We wish to determine the biaxial strain in the (001) plane for which Si2Ge3SnN8 (Pm) has a density of 4.623 g/cm³, allowing a tolerance of 0.009 g/cm³. Each trial is a calculation with PBE, carried out in VASP 6.6.1. Runs may be carried out at 0, +1.2, +2.4 and +3.6 %, and at no other settings.

The calculation at +1.2 %, our starting point, gives 4.693 g/cm³.

We know from physics that stretching a crystal usually lowers its density. With the present value too high, the appropriate next setting is +3.6 %, and the calculation there gives 4.586 g/cm³.

From a linear estimate based on the last two runs, the target should be reached at about +2.8 %. The run at +2.4 %, the nearest possible setting, gives 4.624 g/cm³.

The result therefore meets the target within the tolerance. In total, three runs were needed.